At which biaxial strain in the (110) plane does the volume per atom of SrTa2PbO6 (P4/mmm) reach 13.136 Å³, within 0.010 Å³? I answer this with r2SCAN calculations in the unnamed code. Runs were possible only at -0.75, 0, +0.75 and +1.5 %, so the answer is limited to these settings.

My first run is at 0 % and yields 13.214 Å³.

The last result was too high. Since stretching a crystal usually gives it more volume, the target lies toward −0.75 %, and that run gave 13.130 Å³.

This is within the tolerance, so I stopped after two runs.